We ask at which strain along [100] under uniaxial stress the uniaxial stress of Nb2AsP (Imm2) reaches 1.709 GPa, within 0.200 GPa, and answer this with PBE calculations in the unnamed plane-wave code. Runs are available at -1, -0.5, +0.5 and +1 % and at no other settings.

The first run, at -1 %, gives -2.240 GPa. The value so far is too low. Since more stretching needs more tensile stress, the next run moved to +0.5 %, which gave 1.085 GPa. A straight line through the last two runs reaches the target at about +0.78 %. The nearest available setting is +1 %, which gives 2.154 GPa. The target of 1.709 GPa is bracketed by the results for +0.5 % and +1 %, adjacent settings, but both miss the tolerance. The best available choice is +1 %, giving 2.154 GPa. Drawing a straight line between the two results, the target would be reached at about +0.79 %.